Which of these 12 films with (100) faces has an ionisation energy of 5.1 eV, within 0.1 eV? We find out by running PBE+D3(BJ) in CP2K 2026.2 on one candidate at a time. Before these calculations, we relax the crystal structures with a different method, PBEsol.

We know the band gap of every candidate from earlier calculations. The table shows them.

```
candidate,crystal structure,film,band gap (eV)
GaAlN2(100),Pmn2_1,4.7 Å,1.7
In5As2P3(100),I-4m2,8.4 Å,1.1
Ga2InAs3(100),Imm2,10.2 Å,0.8
AlInAg2Se4(100),I-4,15.0 Å,0.4
Sr2Li2TeC(100),Pmn2_1,8.2 Å,0.3
K2HgO2(100),I4/mmm,7.8 Å,1.3
Na3LiAgBr2Cl3(100),Imm2,7.9 Å,2.4
LiGaS2(100),Pna2_1,16.4 Å,2.4
Zn2HgSe3(100),Imm2,4.1 Å,1.9
Al2GaSb2As(100),Imm2,8.5 Å,0.8
Mg2Sn3O8(100),C2/m,14.8 Å,2.3
GaIn2As3(100),I-4m2,4.2 Å,1.1
```

Earlier results for films with (100) faces show that those with a larger band gap mostly have a higher ionisation energy. We use that to pick which candidate to try. We try Al2GaSb2As(100) first and find 4.9 eV. Since we're below the target, we try In5As2P3(100), with its larger band gap of 1.1 eV. It gives 5.1 eV. So this is the crystal we are looking for, and we stop after two runs.